At which biaxial strain in the (001) plane does the volume per atom of Ni3Cu3Sn2 (Amm2) come to 13.23 Å³, within 0.02 Å³? This was determined from PBEsol calculations performed in VASP. Runs are available at 0, +1.2, +2.4 and +3.6 % and at no other settings.

The search started at 0 %, where the value obtained was 13.06 Å³. The value obtained so far was too low. Since stretching a crystal usually gives it more volume, the next run used +2.4 %, which gave 13.38 Å³.

From a linear estimate through the last two runs, the target should be reached at roughly +1.3 %. At +1.2 %, the closest accessible setting, the value was 13.22 Å³. The result is within the tolerance, and no further runs were needed. In total the search took three runs.

All of the runs discussed so far are collected in the following table, in the sequence in which they were performed.

| strain (%) | volume per atom (Å³) |
|---|---|
| 0 | 13.06 |
| 2.4 | 13.38 |
| 1.2 | 13.22 |